## Solution: the pressure needed for a given lattice parameter c of Zr2Si3Sn2C3 (P3m1)

Problem: find the pressure for which the lattice parameter c of Zr2Si3Sn2C3 (P3m1) is 18.408 Å, within 0.010 Å. Method: calculations with r2SCAN, carried out in VASP 6.6.1. We are restricted to runs at 0, 2, 4 and 6 GPa.

The search begins with a run at 0 GPa, which gives 18.622 Å.
It is known that pressure usually shortens the lattice parameters. Since the value so far is too high, this points the search toward 2 GPa, and that setting gives 18.545 Å.
From a straight line through the two latest points, the target should be near 5.6 GPa. At 6 GPa, the nearest possible setting, we get 18.411 Å.
With 18.411 Å at 6 GPa, the target is met. In all, three runs were needed.